**Selecting from crystals that contain zirconium by Drude plasma energy**

The question here is which of 9 crystals that contain zirconium has a Drude plasma energy of 2.689 eV, within 0.090 eV. The Drude plasma energy is calculated one candidate at a time with PBE in VASP.

The table below gives the Fermi velocity of the candidates, as obtained in earlier calculations.

| candidate | structure | mean Fermi velocity (×10⁵ m/s) |
|---|---|---|
| ZrTaGe2 | R-3m | 4.42 |
| MgZr3 | Cu3Au type | 2.20 |
| ZrHfGe2 | P4/mmm | 4.06 |
| ZrWN | P3m1 | 6.07 |
| ZrTiN2 | P-6m2 | 4.08 |
| ZrTaC2 | P4/mmm | 7.38 |
| ZrWGe | P3m1 | 3.59 |
| ZrWGe2 | P-6m2 | 3.64 |
| ZrWSi2 | P-6m2 | 3.95 |

Among crystals that contain zirconium, a higher Fermi velocity has mostly gone together with a higher Drude plasma energy in earlier results. The search uses this as a guide. The first candidate is ZrWN, and its Drude plasma energy comes out as 4.865 eV. This is too high, so a crystal with a lower Fermi velocity is next: ZrWGe, whose Fermi velocity is 3.59 ×10⁵ m/s. It gives 3.622 eV. To bring the value down, we go to a lower Fermi velocity. The candidate MgZr3, at 2.20 ×10⁵ m/s, gives 2.665 eV. This crystal therefore meets the requirement, which completes the search.